# The formation energy of crystals of space group Imm2 that contain nitrogen: selecting a candidate with a desired value

To find a crystal with a formation energy of -0.34 eV/atom, within 0.05 eV/atom, among 15 crystals of space group Imm2 that contain nitrogen, the candidates are calculated successively with PBE in VASP.

Earlier calculations provide the volume per atom for every candidate, as given in the following table.

<table>
<tr><th>candidate</th><th>volume per atom (Å³)</th></tr>
<tr><td>ZrHf4C2N3</td><td>12.1</td></tr>
<tr><td>YSc3AlN5</td><td>11.6</td></tr>
<tr><td>HfTaNbN3</td><td>11.1</td></tr>
<tr><td>Ga4InN5</td><td>12.5</td></tr>
<tr><td>Sc3AlInN5</td><td>11.3</td></tr>
<tr><td>Al4GaIn2N7</td><td>12.2</td></tr>
<tr><td>HfTiTaN3</td><td>10.8</td></tr>
<tr><td>Y2Sc3In2N7</td><td>12.9</td></tr>
<tr><td>Hf2Ti2WN5</td><td>10.6</td></tr>
<tr><td>Al2GaP2N</td><td>17.2</td></tr>
<tr><td>YAlInN3</td><td>12.2</td></tr>
<tr><td>NaNO2</td><td>14.0</td></tr>
<tr><td>Al2Ga3As3N2</td><td>18.0</td></tr>
<tr><td>Al6GaAs6N</td><td>21.1</td></tr>
<tr><td>ZrHfNbN3</td><td>11.5</td></tr>
</table>

In earlier results for crystals of space group Imm2 that contain nitrogen, the volume per atom and the formation energy mostly rise together, those with a larger volume per atom having a higher formation energy. This serves as a guide to the choice. The first candidate is Y2Sc3In2N7, for which the formation energy comes out as -1.17 eV/atom. Being too low, this value points to a crystal with a larger volume per atom. Al2Ga3As3N2, with 18.0 Å³, is calculated next and gives -0.32 eV/atom. With this value, the crystal meets the target of -0.34 eV/atom and the search is complete after two runs.